We're looking among 9 crystals of space group Imm2 for one with a bulk modulus of 55.33 GPa, give or take 1.00 GPa. Each candidate is calculated with PBE+D3(BJ) in CP2K 2026.2, one after the other.

The table below lists the volume per atom for every candidate, taken from earlier calculations.

| candidate | volume per atom (Å³) |
|---|---|
| GaIn2AsN2 | 17.876 |
| Ga3Sb2As | 27.033 |
| In3SbP2 | 28.727 |
| LaZnCu | 20.530 |
| GaIn2Sb2As | 30.980 |
| Ga3AsP2 | 21.199 |
| In3SbAs2 | 30.929 |
| Ge2N2O | 13.798 |
| AlGaInP3 | 21.992 |

Among crystals of space group Imm2, a larger volume per atom has mostly gone with a lower bulk modulus in earlier results, so we can use the volume per atom as a guide.

So we try Ge2N2O first, and the bulk modulus is 70.12 GPa. The result is above the target, so we pick a crystal with a larger volume per atom, namely GaIn2AsN2 at 17.876 Å³, and get 101.86 GPa. The rule of thumb doesn't hold for GaIn2AsN2: the result got further from the target, so other things matter besides the volume per atom. We're over the target, so the next candidate should have a larger volume per atom. GaIn2Sb2As has 30.980 Å³, and it comes out at 46.81 GPa. The linear estimate says a volume per atom of about 28.952 Å³. The best match left is In3SbP2, with 28.727 Å³, and it comes out at 55.04 GPa. So this crystal is the match, and the search ends after four runs.